Finding a suitable volume per atom among crystals of space group I4/mmm

Among 13 crystals of space group I4/mmm, we search for one whose volume per atom equals 32.9 Å³ to within 0.7 Å³. Each candidate is calculated in turn with vdW-DF-C09 in SIESTA 5.4.2.

The table below lists the mean atomic mass of each candidate, which is already known.

| candidate | mean atomic mass (u) |
|---|---|
| Pb5Te4S | 157.85 |
| CdGe4S5 | 56.32 |
| In | 114.82 |
| LaNi2Ge2 | 80.31 |
| Al2Mo | 49.97 |
| Na2La2SbCl5 | 62.28 |
| Ba2PbO4 | 77.98 |
| CdSn4S5 | 74.75 |
| Ag2BC2 | 50.11 |
| PdAs2 | 85.42 |
| Ge5Te4S | 90.56 |
| Ba2Tl2CuO6 | 76.63 |
| Ca2ZnN2 | 34.71 |

For crystals of space group I4/mmm, earlier results indicate that the volume per atom is mostly larger where the mean atomic mass is higher. This relation helps in choosing which candidate to try.

The first candidate is In, and its volume per atom comes out as 26.4 Å³. This is too low, so a crystal with a higher mean atomic mass is chosen next: Pb5Te4S, with a mean atomic mass of 157.85 u. It gives 32.5 Å³. Since this result falls within the tolerance, this is the crystal that was sought, found after two runs.